Calculations with MACE-MPA-0 in MACE 0.3.16, made one candidate at a time, are used to find which of 13 crystals that contain strontium reaches a Debye temperature of 450.1 K, within 20.0 K.

Previous calculations supply the volume per atom of all the candidates, gathered in the table below.

| candidate | structure | volume per atom (Å³) |
|---|---|---|
| BaSr3Sb2O | I4mm | 32.15 |
| Sr2HfFeO6 | Fm-3m | 13.06 |
| SrLi3AuSb2 | R3m | 22.40 |
| Sr2RuSnO6 | Fm-3m | 13.34 |
| BaSrHfRuO6 | F-43m | 13.73 |
| Sr2ZrHfP4 | P-1 | 23.00 |
| SrLaGa8 | C2/m | 21.28 |
| Sr3Cd2O5 | Immm | 16.66 |
| Sr6SnPbO2 | Fm-3m | 27.73 |
| Sr2ZrSnO6 | P4/mmm | 14.32 |
| K3Sr | Cu3Au type | 68.38 |
| SrCaZr2O6 | Cmmm | 14.06 |
| SrI2 | fluorite | 43.48 |

Earlier results for crystals that contain strontium show that those with a larger volume per atom mostly have a lower Debye temperature, which helps to guide the choice. The first candidate is SrLi3AuSb2, with a Debye temperature of 210.4 K. Too low, so we turn to a smaller volume per atom, choosing Sr2HfFeO6 (13.06 Å³), which gives 430.2 K. This crystal is the one the search set out to find.